Tuning the lattice parameter a of WSnO5 (I4mm) by pressure

This run series determines the pressure at which the lattice parameter a of WSnO5 (I4mm) reaches 5.2940 Å, within 0.0020 Å. Each run is a PBE calculation in the unnamed plane-wave code. Calculations are restricted to the settings 0, 3, 6 and 12 GPa.

A first calculation is made at 6 GPa. It returns 5.3024 Å.

The current value is too high. It is known that pressure usually shortens the lattice parameters. The search therefore moves to 12 GPa, which gives 5.2937 Å.

The target of 5.2940 Å is reached within the tolerance. The search stops after two runs.

From the runs, the setting for exactly 5.2940 Å is estimated at about 11.79 GPa by interpolation.